I look for a surface energy of 0.9 J/m², within 0.1 J/m², among 13 films that contain silicon. The calculations are done with PBE in VASP, one crystal at a time.

Here is the mean nearest-neighbour distance of each candidate, as found in earlier calculations.

| candidate | crystal structure | film | mean nearest-neighbour distance (Å) |
|---|---|---|---|
| CoNiSi(100) | Pmn2_1 | 3.7 Å | 2.3402 |
| ZnSiN2(11-20) | R3m | 7.7 Å | 1.7711 |
| HfTiSi2(100) | Pmn2_1 | 7.4 Å | 2.4978 |
| Sc2Pt3Si2(010) | Pbam | 13.1 Å | 2.5486 |
| WSiGe(100) | I4mm | 9.9 Å | 2.6101 |
| CdSiAs2(11-20) | R3m | 4.2 Å | 2.3858 |
| W2MoSi6(110) | Fmmm | 5.9 Å | 2.4330 |
| ZrHfSi2(010) | P2_1/m | 7.6 Å | 2.5510 |
| HfPdSi(001) | Pnma | 11.4 Å | 2.5747 |
| TiTa2Si4Ge2(001) | C222 | 13.4 Å | 2.5943 |
| SiO2(100) | P4_2/mnm | 6.4 Å | 1.7386 |
| ZrSiO4(110) | I4_1/amd | 7.1 Å | 1.7338 |
| Ta2Si(101) | I4/mcm | 5.9 Å | 2.5751 |

For films that contain silicon, I know from earlier results that the surface energy mostly rises with the mean nearest-neighbour distance. Where I need a higher surface energy, I pick a candidate whose mean nearest-neighbour distance is larger.

I start with TiTa2Si4Ge2(001), whose surface energy comes out at 2.4 J/m². The result is too high. The next candidate should have a smaller mean nearest-neighbour distance, so I take ZnSiN2(11-20), with 1.7711 Å, and obtain 1.0 J/m². That is within the tolerance, so this is the crystal I was looking for.